Density of states near the Fermi level as a criterion for choosing among crystals of space group P-6m2 that contain hafnium

Calculations with PBE in FLEUR are made, one candidate after another, to find which of 10 crystals of space group P-6m2 that contain hafnium reaches a density of states near the Fermi level of 0.94 states/eV per atom within 0.03 states/eV per atom. Before these calculations, the structures were relaxed with a different method, PBEsol.

Each candidate is listed below with its mean atomic mass, a quantity already known:

```json
[
  {"candidate": "HfPd4Ge", "mean atomic mass (u)": 113},
  {"candidate": "Sc3Hf", "mean atomic mass (u)": 78},
  {"candidate": "Hf3MoN4", "mean atomic mass (u)": 86},
  {"candidate": "Zr2HfTaN4", "mean atomic mass (u)": 75},
  {"candidate": "Zr2HfNbN4", "mean atomic mass (u)": 64},
  {"candidate": "HfVN2", "mean atomic mass (u)": 64},
  {"candidate": "Zr3Hf2In", "mean atomic mass (u)": 124},
  {"candidate": "HfRuN2", "mean atomic mass (u)": 77},
  {"candidate": "Hf2V", "mean atomic mass (u)": 136},
  {"candidate": "HfNbC2", "mean atomic mass (u)": 74}
]
```

Among crystals of space group P-6m2 that contain hafnium, a higher mean atomic mass has generally gone together with a higher density of states near the Fermi level in earlier results, and the search makes use of this.

HfVN2 is calculated first and gives 0.44 states/eV per atom.

Being too low, this result points to a crystal with a higher mean atomic mass. The choice falls on Hf3MoN4 (86 u), which yields 0.51 states/eV per atom.

The value lies below the target. The search therefore turns to HfPd4Ge, whose mean atomic mass of 113 u is higher, and obtains 0.58 states/eV per atom.

A higher mean atomic mass is called for, as the last value was too low. For Hf2V, with a mean atomic mass of 136 u, the calculation gives 1.02 states/eV per atom.

On a linear estimate from the two most recent results, the target corresponds to a mean atomic mass near 132 u. The closest remaining candidate is Zr3Hf2In, at 124 u. Its result is 0.87 states/eV per atom.

The search is concluded with a negative result. According to the results so far and the rule applied, the mean atomic mass of the sought crystal ought to lie in the interval from 124 u to 136 u. Every untried candidate lies outside it. The closest value recorded is 0.87 states/eV per atom, for Zr3Hf2In.